Search over biaxial strain in the (001) plane for a given density of Mg2GeO4 (I-42d)

The question is at which biaxial strain in the (001) plane the density of Mg2GeO4 (I-42d) comes to 3.69 g/cm³, within 0.01 g/cm³. The runs use PET-MAD-S 1.6 in UPET. Only the settings -3, -1.5, 0, +1.5 and +3 % can be computed.

The search starts at +1.5 %. The result is 3.58 g/cm³.

The value is too low. We know that stretching a crystal usually lowers its density. So we move to -1.5 %. The result is 3.68 g/cm³.

This is close enough. The search stops.